In this exercise, the pressure is varied until the volume per atom of SnPbSeS (R3m) lies within 0.1 Å³ of 25.5 Å³. The volume per atom is calculated with PET-OMAD-S in UPET 0.3.1. You may choose from 0, 1, 2 and 3 GPa, and no other settings are possible.

Starting at 0 GPa, the result is 26.0 Å³. So far the result is too high, and it is known that pressure lowers the volume per atom. The search therefore continues with 2 GPa and obtains 25.1 Å³. A straight line through the last two runs reaches the target at about 1.1 GPa. The nearest available setting is 1 GPa, which gives 25.5 Å³. This result lies within the tolerance, and the search ends here.